Among 10 crystals that contain carbon, one with a longitudinal speed of sound of 5.690 km/s is sought. The tolerance is 0.100 km/s. Calculations use SevenNet-0 in SevenNet and cover one candidate per run. Input data: the volume per atom of each candidate, from earlier calculations.

| candidate | volume per atom (Å³) |
|---|---|
| Nb3Al3C5 (P6_3/mmc) | 11.59 |
| VSiC2 (P3m1) | 10.69 |
| Al3InC2O2 (P3m1) | 12.83 |
| TiTa3Cr2C6 (P3) | 11.03 |
| Ti2Ta2NbVC6 (Amm2) | 10.61 |
| NbWC (P4/nmm) | 13.06 |
| TiNb2C3 (P-3m1) | 11.04 |
| ZrWC (P3m1) | 14.60 |
| GeSnCO (R3m) | 15.50 |
| HfWC (P3m1) | 14.35 |

For crystals that contain carbon, earlier results link the volume per atom to the longitudinal speed of sound. A larger volume per atom mostly means a lower longitudinal speed of sound. Candidates are chosen accordingly.

The search starts with TiNb2C3. The calculated longitudinal speed of sound is 8.215 km/s.

The value lies above the target. So the next candidate should have a larger volume per atom. GeSnCO is chosen, at 15.50 Å³. Its result is 4.684 km/s.

Linear estimate: volume per atom of about 14.23 Å³. Nearest remaining candidate: HfWC, at 14.35 Å³. Result: 4.922 km/s.

Too low. The next pick is NbWC, whose volume per atom is smaller, at 13.06 Å³. It gives 5.566 km/s.

A straight line through the last two results puts the target at a volume per atom of about 12.81 Å³. Among those left, Al3InC2O2 comes nearest, at 12.83 Å³. It gives 7.041 km/s.

Outcome: no crystal found. Range expected for the volume per atom: 12.83 Å³ to 13.06 Å³. This range follows from the results so far and the search rule. No untried candidate lies within it. Closest result: 5.566 km/s, obtained for NbWC. Runs made in total: five runs.